Which of 11 crystals of four elements has a band gap of 1.11 eV, to within 0.09 eV? The band gap is calculated with HSE06 in VASP 6.6.1, one candidate at a time. The crystal structures had been relaxed beforehand with r2SCAN+D3(BJ).

For every candidate the mean atomic mass is known beforehand, as listed here.

| candidate | structure | mean atomic mass (u) |
|---|---|---|
| Na2CaH2Cl2 | P4/mmm | 22.7 |
| Mo2TeSeS2 | P3m1 | 77.1 |
| GaTlTeSe | R3m | 120.2 |
| Ga2Tl2TeSe3 | P3m1 | 114.1 |
| VReMo2S8 | Imm2 | 57.1 |
| Al2GaB3N6 | P-6m2 | 20.0 |
| TiZnAs2S8 | C2 | 43.3 |
| WMo3Se2S6 | Imm2 | 68.5 |
| GeSnSeS3 | P3m1 | 61.1 |
| CuBiTeCl2 | Cmcm | 94.2 |
| TaMo3Se3S5 | P3m1 | 72.2 |

For crystals of four elements, earlier results indicate that the band gap is mostly smaller where the mean atomic mass is higher. We let this steer the search.

Starting with Ga2Tl2TeSe3, the calculation gives 0.00 eV.

Too low, so a lower mean atomic mass is wanted. We take TaMo3Se3S5 (72.2 u), which yields 0.00 eV.

The result is below the target. The next candidate should have a lower mean atomic mass, and TiZnAs2S8, at 43.3 u, gives 1.23 eV.

Drawing a straight line through the two most recent results, we expect the target near a mean atomic mass of 46.1 u. The closest remaining candidate is VReMo2S8, at 57.1 u, which yields 1.10 eV.

This crystal is therefore the one we wanted, found after four runs.